This section locates, by PBEsol calculations in the unnamed code, the share of O replaced by Si for which the lattice parameter a of Ta2O5 (Pmmn) equals 3.816 Å within 0.003 Å. Calculations are available only at 0, 2.5, 5 and 10 %.

A first run at 10 % returns 3.765 Å. At the extreme setting the first result was too low, which leaves settings on one side only. The next run, at 2.5 %, gave 3.824 Å. The target lies between the results at 2.5 % and 10 %, so the next run is at 5 %, which lies between them. It gives 3.810 Å. Neither 2.5 % nor 5 % reaches 3.816 Å within the tolerance, although the two neighbouring settings bracket it. A linear fit through both results gives about 3.9 %. The best available setting is 5 %, with 3.810 Å.